From 11 crystals that contain selenium, a crystal with a minimum direct gap of 0.400 eV, within 0.060 eV, is to be found. Candidates are calculated singly with PBEsol+D3(BJ) in GPAW 26.7.0. The crystal structures were relaxed with PBEsol before these calculations. The mean atomic mass, already known for each candidate, is listed below.

| candidate | structure | mean atomic mass (u) |
|---|---|---|
| Zn4SeS3 | P-43m | 54.58 |
| MgCd2Se3 | Imm2 | 81.01 |
| Be4SeS3 | P-43m | 26.40 |
| HgSe2C2 | Pc | 76.51 |
| ZnCdSeS | Pmc2_1 | 72.21 |
| Zn3CdSeS3 | R3m | 60.46 |
| Al2CdSe4 | I-4 | 68.89 |
| MgZnSe2 | R3m | 61.91 |
| Mg6Cd2Se3S5 | P3m1 | 47.99 |
| Cd3Te2Se | Imm2 | 111.90 |
| HgPbTeSe | R3m | 153.59 |

In choosing among the candidates, use is made of the observation that, for crystals that contain selenium, a higher mean atomic mass mostly goes with a smaller minimum direct gap. For Zn4SeS3, the first candidate, the minimum direct gap comes out as 1.807 eV. Since the value is too high, Cd3Te2Se is calculated next for its higher mean atomic mass of 111.90 u. The result is 0.469 eV. Too high. A higher mean atomic mass is chosen next, that of HgPbTeSe (153.59 u), which yields 0.404 eV. With three runs made in total, this crystal is identified as the one sought.